## Screening crystals of four elements for a chosen Debye temperature

I look among 13 crystals of four elements for one with a Debye temperature of 149.7 K, to within 20.0 K. Each candidate is calculated in turn with SevenNet-0 in SevenNet. I collect the volume per atom of each candidate from earlier calculations in the table below.

| candidate | structure | volume per atom (Å³) |
|---|---|---|
| CoRuSiGe | Pmn2_1 | 13.48 |
| ZrNiRuSi2 | I-4m2 | 14.82 |
| Cd4Te2SeS | Pm | 32.09 |
| SiGeSn2O8 | C2/m | 10.68 |
| Ta3Cr2WC6 | P3 | 11.02 |
| Zr2HfTiSi8 | Cm | 16.17 |
| Al2Ga2SnO8 | C2/m | 11.32 |
| Ba2ZrTaO6 | P4/mmm | 14.80 |
| CsRbCu2O4 | Amm2 | 21.71 |
| Al2CoPtRu2 | P4mm | 13.48 |
| Zr2HfWSi4 | Pm | 16.76 |
| KBa4Bi3O | I4/mcm | 39.87 |
| LiScRhSb | F-43m | 16.81 |

In earlier results for crystals of four elements, volumes per atom and Debye temperatures mostly move in opposite directions, a larger volume per atom with a lower Debye temperature. That guides which candidate I try.

1. I start with LiScRhSb: 222.8 K.
2. Above target, so I go to CsRbCu2O4, with a larger volume per atom of 21.71 Å³, and get 187.6 K.
3. Too high. I switch to a larger volume per atom, choosing Cd4Te2SeS at 32.09 Å³: 145.7 K.

This crystal meets the target of 149.7 K, and the search is over.